This section searches for the pressure at which BP (zinc blende) has a longitudinal speed of sound of 11.777 km/s, within 0.040 km/s. The runs use PBEsol in VASP. Results are available for 0, 5, 10 and 20 GPa, and nowhere in between.

First, at 0 GPa: 11.355 km/s.

Starting from an end of the range produced a value that was too low, so all remaining candidates lie on one side. Next in line is 10 GPa, with a result of 11.778 km/s.

Since this lies within the tolerance of the target, no further runs are needed.